Calculations with PBEsol in VASP 6.6.1 were used to establish at which strain along [001] under uniaxial stress the mean nearest-neighbour distance of Na3MnPCO7 (P2_1/m) comes to 1.6984 Å, with a tolerance of 0.0008 Å. Only the settings -2, -1, 0, +1 and +2 % can be used for the runs.

The first setting tested was -2 %, giving 1.6834 Å.

Because stretching a crystal usually moves its atoms apart, a result that is too low indicates on which side the next setting lies. -1 % was therefore run, giving 1.6874 Å.

From a straight line through the last two points, the target is expected at approximately +1.7 %, so the nearest available setting, +2 %, was used next, giving 1.6986 Å.

With this result inside the tolerance, the search was concluded after three runs.

A complete list of the runs, in the order in which they were performed, is given in the table below.

| strain (%) | mean nearest-neighbour distance (Å) |
|---|---|
| -2 | 1.6834 |
| -1 | 1.6874 |
| 2 | 1.6986 |